SiGe (wurtzite): tuning the volume per atom through the biaxial strain in the (0001) plane

The target is a volume per atom of 20.72 Å³ for SiGe (wurtzite), with a tolerance of 0.04 Å³. The setting to be varied is the biaxial strain in the (0001) plane. All runs use r2SCAN in VASP 6.6.1. The choice of setting is limited. A run can be made at -2.4, -1.6, -0.8 and 0 % only.

A first calculation at 0 % yields 21.28 Å³.

So far the result is too high. It is known that stretching a crystal usually gives it more volume. The search therefore moves to -1.6 %. The value there is 20.70 Å³.

That value falls within the tolerance, and the search stops here.